Picking a crystal by its minimum direct gap from crystals that contain tin

Suppose we need a minimum direct gap of 1.98 eV, within 0.09 eV, and have 13 crystals that contain tin to choose from. Using LDA in CP2K, we calculate the minimum direct gap of one candidate after another.

Here is the mean nearest-neighbour distance of each candidate, as found in earlier calculations.

| candidate | structure | mean nearest-neighbour distance (Å) |
|---|---|---|
| ZnSn3O4 | Amm2 | 2.08 |
| GeSnO4 | Pmn2_1 | 1.92 |
| SnTe | R3m | 3.05 |
| CdSnO2 | P4/nmm | 2.21 |
| Sn2CO6 | C2 | 1.62 |
| MgSn3O4 | Amm2 | 2.09 |
| SiGeSn2 | P-4m2 | 2.58 |
| Sn3N4 | Fd-3m | 2.10 |
| Mg2Sn3O8 | C2/m | 2.02 |
| Ge2SnTe3 | P3m1 | 2.88 |
| SnO2 | C2 | 1.91 |
| Mg2SnO4 | spinel | 1.98 |
| Si7Sn3 | R3m | 2.43 |

Earlier results show a rule for crystals that contain tin: if the mean nearest-neighbour distance is larger, the minimum direct gap is mostly smaller. The choice follows this rule.

The first candidate is SnO2, with a minimum direct gap of 2.57 eV. To come down, we choose CdSnO2, whose mean nearest-neighbour distance is larger, at 2.21 Å. Its result is 1.13 eV. A straight line through the last two results puts the target at a mean nearest-neighbour distance of about 2.03 Å. Of the crystals left, Mg2Sn3O8 (2.02 Å) comes nearest, and it gives 2.51 eV. The last two results give a linear estimate of about 2.09 Å for the mean nearest-neighbour distance. Of the remaining crystals, MgSn3O4, at 2.09 Å, is nearest, and it gives 1.97 eV. That meets the target: MgSn3O4 gives 1.97 eV. The search took four runs.